We want the thickness of a film with (10-10) faces at which HgTe (wurtzite) has an electron affinity of 4.473 eV, give or take 0.030 eV, and find it with PBEsol in GPAW. The runs are restricted to 4, 8, 12 and 15.9 Å. No other settings can be used.

The search begins with a run at 15.9 Å, giving 4.629 eV. With the first run at the end of the available range and its result too high, the search can only move one way. Next is 12 Å, which gives 4.462 eV. That is within the tolerance, and the search is complete.